Calculations with r2SCAN+rVV10, run in VASP, are used here to find the strain along [001] under uniaxial stress that brings the band gap of Bi4Te3Se2S (Pm) to 0.649 eV within 0.007 eV. The atoms sit where a prior relaxation with PBE+D3(BJ) placed them. The search is confined to -3, -2, -1 and 0 %, as these are the only settings at which runs can be made.

To begin with, a calculation at 0 % yields 0.787 eV.

With the first run at a limit of the range and its value too high, the remaining candidates all lie on one side. Trying −2 % next gives 0.692 eV.

The last two points, joined by a straight line, suggest about −2.9 %. Taking the nearest setting, −3 %, the result is 0.648 eV.

This lands close enough to the target of 0.649 eV, and the search stops there.